# Adjustment of strain along [1-100] under uniaxial stress to reach the required effective hole mass of HfS2 (CdI2 type)

For HfS2 (CdI2 type), the strain along [1-100] under uniaxial stress was sought at which the effective hole mass equalled 0.626 mₑ to within 0.001 mₑ. All runs used LDA in GPAW. The geometries used were taken from prior relaxations with PBE+D3(BJ). The available runs covered -2, -1, 0, +1 and +2 %, and nothing in between or beyond.

The first run, at 0 %, gave 0.618 mₑ.

Too low. A further run at +1 % was made to establish the direction and returned 0.624 mₑ.

The change was in the right direction but too small. A run further on, at +2 %, gave 0.629 mₑ.

The search ended without a match. +1 % and +2 % were adjacent settings whose results bracketed 0.626 mₑ, yet both fell outside the tolerance. +1 % came closest at 0.624 mₑ, and a straight line between the two results reached the target at roughly +1.4 %.